**Screening films that contain gallium for a target surface energy**

To find which of 12 films that contain gallium reaches a surface energy of 0.6 J/m², to within 0.1 J/m², the candidates go through r2SCAN+D4 calculations in the unnamed code one at a time.

From earlier calculations, the mean nearest-neighbour distance of each candidate is already known:

```
candidate        crystal structure    film  mean nearest-neighbour distance (Å)
GaCuO2(11-20)                 R-3m   8.9 Å                                1.859
Ga2PN(11-20)                  P3m1   5.3 Å                                1.997
Ga3AlN4(010)                  C2/m   7.5 Å                                1.993
Ga2O3(11-20)                   R-3   7.6 Å                                1.835
Zn2GaNO2(100)               Cmc2_1   4.8 Å                                1.895
GaAlAs2(11-20)                P3m1   8.0 Å                                2.416
AlGaAsP(010)                    Cm  11.8 Å                                2.362
Th2Ga(101)                  I4/mcm   9.1 Å                                3.044
Li3Al2GaO6(010)               C2/m  12.8 Å                                1.904
AgGaS2(110)                  I-42d  10.0 Å                                2.303
Ga2AgAsSe2(100)              I-4m2   6.0 Å                                2.441
Al2Ga2SiO8(001)               C2/m  22.4 Å                                1.771
```

Within films that contain gallium, earlier results link a larger mean nearest-neighbour distance to a lower surface energy in most cases. That link steers the choice.

1. The first candidate is GaCuO2(11-20), with a surface energy of 1.4 J/m².
2. The result lies above the target. We move to a crystal with a larger mean nearest-neighbour distance, AgGaS2(110) (2.303 Å), and get 0.6 J/m².

This is the crystal the search was looking for, found after two runs.